At which thickness of a film with (100) faces would the net spin moment per atom of MgMnGe (P4/nmm) come to 0.769 μB, within 0.005 μB? We answered this with PBEsol runs in Quantum ESPRESSO. Runs were possible only at 3.8, 5.7, 7.7 and 9.6 Å.

At 9.6 Å, the first result was 0.758 μB.

With the first run at one end of the range and its value too low, the remaining settings all lay on one side. We ran 5.7 Å next and obtained 0.816 μB.

With the target between the values at 5.7 Å and 9.6 Å, the next choice was 7.7 Å. This gave 0.770 μB.

It was within the tolerance, so the search stopped there.